The question here is at which biaxial strain in the (001) plane the birefringence of Ba2ScNbO6 (Fm-3m) reaches -0.008, within 0.002. We answer it with PBEsol calculations in VASP. The available settings are limited to -1.6, -0.8, 0, +0.8 and +1.6 %.

We start at -1.6 % and get -0.016. The first run already used a setting at one end of the range, and its result came out too low. That leaves only the settings on one side, so the next run uses -0.8 %, which gives -0.008. The result falls within the tolerance, so the search is finished after two runs.